Tuning the effective hole mass of AlH3 (R-3c) by pressure

The question addressed is which pressure brings the effective hole mass of AlH3 (R-3c) to 0.600 mₑ, within 0.020 mₑ. Answers are obtained from PBEsol calculations carried out in ABINIT. Within this study, a crystal can be evaluated at 0, 5, 10, 15 and 20 GPa only.

At 0 GPa, the initial calculation yields 1.049 mₑ. The first run lay at the limit of the available settings, and its value is too high. Of the settings left, 5 GPa is taken next. The result is 0.897 mₑ. A straight line through the last two results reaches the target at about 14.8 GPa. The nearest available setting, 15 GPa, gives 0.633 mₑ. The direction of the last step was correct, but its size was insufficient. At 20 GPa, further along, the result is 0.589 mₑ. The result lies within the tolerance, so the search is concluded.